Finding the thickness of a film with (10-10) faces that gives CdSe (wurtzite) a chosen band gap

The thickness of a film with (10-10) faces is adjusted until the band gap of CdSe (wurtzite) lies within 0.1 eV of 1.9 eV. Each run uses PBE+D3(BJ) as implemented in GPAW. Structural relaxation preceded these calculations and was done with r2SCAN. Runs could be carried out at 3.8, 7.6, 11.4 and 15.2 Å and at no other setting.

Starting at 15.2 Å, the calculation returns 1.1 eV.

The first run was made at an extreme setting. Its result was too low. This left only the settings on one side as candidates. The next choice was 11.4 Å, which gave 1.2 eV.

The result moved toward the target without reaching it. A run further along, at 3.8 Å, gives 1.9 eV.

With this result, the target of 1.9 eV is met within the tolerance. The search is complete.